Which share of Sr replaced by Mg gives SrO (rock salt) a Debye temperature of 692.6 K, to within 10.0 K? This is determined by calculations with PBEsol in VASP. Only the settings 0, 25, 50 and 75 % are available for runs.

Run 1, at 50 %: 568.8 K. This is under the target. A second point is needed to see which way to move, so the next run is at 0 %: 441.4 K. Since the last step increased the distance to the target, the search turns to 75 %. The result is 689.5 K. That meets the target of 692.6 K. Search complete.

All runs from the text above, in order of execution, are collected in the table below.

| share replaced (%) | elastic Debye temperature (K) |
|---|---|
| 50 | 568.8 |
| 0 | 441.4 |
| 75 | 689.5 |